# Effect of pressure on the volume per atom of Ba2CdTeS6 (I4/m)

This section determines, by PBEsol calculations in GPAW, the pressure for which the volume per atom of Ba2CdTeS6 (I4/m) is 24.3 Å³, within 0.1 Å³. Results may be obtained at 0, 1.5, 3 and 4.5 GPa, but not at intermediate or other settings.

A first calculation at 0 GPa gives a value of 25.7 Å³. At this stage the result was too high. It is known that pressure lowers the volume per atom. Accordingly, the search moved to 1.5 GPa, where the calculated value was 24.9 Å³.

A linear estimate from the last two runs places the target near 2.6 GPa. The closest available setting is 3 GPa, which gives 24.3 Å³. As this is within the tolerance of the target value, no further runs were made. The search required three runs.